# Finding the thickness of a hydrogen-capped film with (110) faces that gives SiC (zinc blende) a chosen electron affinity

Let us ask at what thickness of a hydrogen-capped film with (110) faces the electron affinity of SiC (zinc blende) equals 2.804 eV, allowing a tolerance of 0.030 eV. The answer comes from calculations with PBEsol, made in GPAW 26.7.0. The structures used here are not relaxed with the present method but had been relaxed earlier with PBE. Only a discrete set of settings can be examined here, namely 6.2, 7.8, 9.3 and 10.9 Å.

The first run, at 9.3 Å, gives 3.161 eV. Since the value is too high and a single run gives no direction, a further run follows at 6.2 Å. It gives 2.797 eV. That is within the tolerance, and the search stops here.